## Biaxial strain in the (010) plane needed to reach a target density in Pd7Se2 (P2_1/c)

For Pd7Se2 (P2_1/c), the question is which biaxial strain in the (010) plane gives a density of 11.041 g/cm³, within 0.010 g/cm³. Calculations with PBEsol, run in VASP, are used to answer it. Keep in mind that runs exist only for -3.6, -2.4, -1.2 and 0 %, so the answer must be one of these settings.

Run one is made at 0 %. It gives 10.866 g/cm³. Because stretching a crystal usually lowers its density, a result that is too low tells us which side to search on. The next run uses -1.2 % and gives 10.951 g/cm³. The last two results, joined by a straight line, reach the target at about -2.5 %. Taking the nearest available setting, -2.4 %, gives 11.037 g/cm³. With 11.037 g/cm³ at -2.4 %, the target is met, and we stop after three runs.